# A search of crystals with the antifluorite structure for a prescribed band gap

This entry searches 11 crystals with the antifluorite structure for a band gap of 1.37 eV, allowing a deviation of 0.10 eV. Each candidate is calculated separately with PW91 in PySCF. Structural relaxation preceded these calculations and was carried out with PBEsol.

Known in advance for all candidates is the mean atomic mass, as listed here:

```
candidate  mean atomic mass (u)
Na2Se                        42
Ti2Co                        52
Na2Te                        58
Na2S                         26
K2Te                         69
K2S                          37
In2Au                       142
Na2O                         21
Li2O                         10
K2Se                         52
K2Pt                         91
```

Within crystals with the antifluorite structure, earlier calculations show that a smaller band gap mostly accompanies a higher mean atomic mass. Candidates are chosen with this in mind.

Starting with K2Te, one obtains a band gap of 2.22 eV. A higher mean atomic mass is called for, as the last value was too high. For K2Pt, with a mean atomic mass of 91 u, the calculation gives 1.41 eV. This crystal is the one sought, and the search concludes after two runs.